## Screening crystals that contain arsenic for a target bulk modulus

Goal: a bulk modulus of 102.88 GPa, within 3.00 GPa, among 11 crystals that contain arsenic. One candidate per run, calculated with SevenNet-0 in SevenNet. The mean nearest-neighbour distance of every candidate is known from earlier calculations and is listed below.

```json
[
  {"candidate": "AlIn6As7 (I-4m2)", "mean nearest-neighbour distance (Å)": 2.64},
  {"candidate": "Al4Sb3As (Cm)", "mean nearest-neighbour distance (Å)": 2.59},
  {"candidate": "AlGaInAs3 (Cm)", "mean nearest-neighbour distance (Å)": 2.51},
  {"candidate": "Al5GaAs3P3 (P31m)", "mean nearest-neighbour distance (Å)": 2.41},
  {"candidate": "In3SbAs2 (Cm)", "mean nearest-neighbour distance (Å)": 2.71},
  {"candidate": "GaIn4Sb2As3 (Cm)", "mean nearest-neighbour distance (Å)": 2.66},
  {"candidate": "V2AsPO8 (Amm2)", "mean nearest-neighbour distance (Å)": 1.68},
  {"candidate": "TaNbAs2O10 (P4mm)", "mean nearest-neighbour distance (Å)": 1.74},
  {"candidate": "Mg2SiGeAs4 (I-4)", "mean nearest-neighbour distance (Å)": 2.46},
  {"candidate": "Al3AsP2 (P3m1)", "mean nearest-neighbour distance (Å)": 2.39},
  {"candidate": "Hf2Ru2AsP (P-6)", "mean nearest-neighbour distance (Å)": 2.53}
]
```

Within crystals that contain arsenic, candidates with a larger mean nearest-neighbour distance have mostly shown a lower bulk modulus in earlier results, which directs the selection. First, AlIn6As7 is calculated. Its bulk modulus is 44.27 GPa. Next, with a smaller mean nearest-neighbour distance: Al3AsP2 (2.39 Å), giving 83.35 GPa. To raise the result, TaNbAs2O10 is tried, with a smaller mean nearest-neighbour distance of 1.74 Å. It gives 104.70 GPa. With this crystal the target 102.88 GPa is met, and the search ends after three runs.